The aim is to find the biaxial strain in the (001) plane at which the volume per atom of NiPtW2 (Pmmm) reaches 15.360 Å³, within 0.010 Å³. Calculations with EAM in LAMMPS are used to answer this. Calculations are available only at 0, +0.5, +1 and +1.5 %, so the question can be answered only for these settings.

The first run, at 0 %, gives 15.194 Å³. It is known that stretching a crystal usually gives it more volume. With the current value too low, the search therefore continues at +0.5 %, where the result is 15.278 Å³. From a straight line through the latest two points, the target is expected at about +0.99 %. The next run therefore uses +1 %, the closest available setting, and yields 15.361 Å³. With this value inside the tolerance, no further runs are needed.